Calculations with MACE-MPA-0+D3(BJ) in MACE 0.3.16 were used to find the strain along [100] under uniaxial stress that brings the volume per atom of Sr2ScNbO6 (I4/m) to 13.20 Å³ within 0.02 Å³. Calculations are available only at -1.5, 0, +1.5 and +3 %.

At 0 %, the first calculation yields 13.29 Å³. The value obtained so far is too high, and stretching a crystal usually gives it more volume. The search therefore moved to -1.5 %, where the result is 13.19 Å³. With this result inside the tolerance, the search is complete. It required two runs. Interpolation between the runs places exactly 13.20 Å³ at about -1.35 %.